Here the task is to find the strain along [11-20] under uniaxial stress that brings the volume per atom of TaNb2N3 (P-6m2) to 10.805 Å³, with a tolerance of 0.010 Å³. The runs are done with MACE-MPA-0 in MACE 0.3.16. The runs I have available cover -2, -1, 0, +1 and +2 % and nothing in between.

At 0 % I obtain 10.905 Å³.

Since the value is too high and stretching a crystal usually gives it more volume, I shift to −2 %. The result there is 10.806 Å³.

This is near enough to 10.805 Å³, and the search is finished.